# ScAlN2 (P4/mmm): finding the pressure that gives a chosen lattice parameter a

Which pressure puts the lattice parameter a of ScAlN2 (P4/mmm) at 3.0229 Å, within 0.0020 Å? Calculations with PBE in VASP settle it. Runs are only available at 0, 3, 6 and 9 GPa.

A first run at 6 GPa gives 3.0360 Å. So far the result is too high. Because pressure usually shortens the lattice parameters, the setting moves to 9 GPa, which gives 3.0237 Å. Close enough to 3.0229 Å, so that ends the search after two runs.